**Finding the biaxial strain in the (0001) plane that gives CsLi3S2 (P-3m1) a chosen volume per atom**

Which biaxial strain in the (0001) plane yields a volume per atom of 31.35 Å³ (within 0.03 Å³) for CsLi3S2 (P-3m1)? We answer with PET-OMAD-S calculations in UPET 0.3.1. Only -2, -1, 0, +1 and +2 % are available as settings for the runs.

The first run, at -1 %, gives 31.11 Å³. The current result is too low. We use the fact that stretching a crystal usually gives it more volume and choose 0 % as the next setting. This run gives 31.20 Å³.

A straight line through the last two runs reaches the target at about +1.7 %. The nearest available setting, +2 %, gives 31.44 Å³. A linear estimate puts the target at about +1.3 %. The closest available setting is +1 %, which yields 31.29 Å³. Between the neighbouring settings +1 % and +2 % the result passes the target 31.35 Å³, but neither run lands within the tolerance. Of the two, +1 % gives the closer value, 31.29 Å³. Interpolating linearly, we place the target at roughly +1.4 %.

The following table collects the runs in the sequence in which they are carried out.

```
strain (%),volume per atom (Å³)
-1,31.11
0,31.20
2,31.44
1,31.29
```